Crystals of four elements: selection by formation energy

Target: a formation energy of 0.569 eV/atom, within 0.070 eV/atom, among 10 crystals of four elements. Each candidate is calculated separately with PBEsol in GPAW. Each candidate is listed with its mean atomic mass, which is already known.

```
candidate    structure  mean atomic mass (u)
Cd2Sn4Se3S3       P2/m                 86.06
Sr2TiPbO6         I4/m                 52.63
VSn2SbO6          Pmm2                 50.61
Al3Ga2InAs6         Cm                 65.40
SrCaRu2O6       P4/mmm                 42.58
Mn3Ga2Co6Si      P-3m1                 57.16
Au4BN2Cl        P4/mmm                107.77
Al4Co2PtRu        Cmmm                 65.24
HfTiN2F2         P-4m2                 48.73
Na2CoNiO4         C2/m                 28.45
```

Earlier results for crystals of four elements show that those with a higher mean atomic mass mostly have a higher formation energy. This guides the choice of candidates.

Starting with VSn2SbO6 gives -1.512 eV/atom. The result is too low. Au4BN2Cl, with a higher mean atomic mass of 107.77 u, follows and gives 0.557 eV/atom. This meets the target within the tolerance, and the search among the crystals ends here.